This section searches for the strain along [1-100] under uniaxial stress that gives SiC (P3m1) a transverse strain of -0.30 %, with a tolerance of 0.03 %. All runs use PBEsol, as implemented in VASP. Calculations are available only at -2, -1, +1 and +2 %.

A first calculation at -1 % gives 0.16 %. It is known that a crystal that is stretched in one direction usually shrinks across it. With the value so far too high, the search moves to +2 %, which yields -0.29 %. This meets the target of -0.30 % within the tolerance, and no further runs are needed.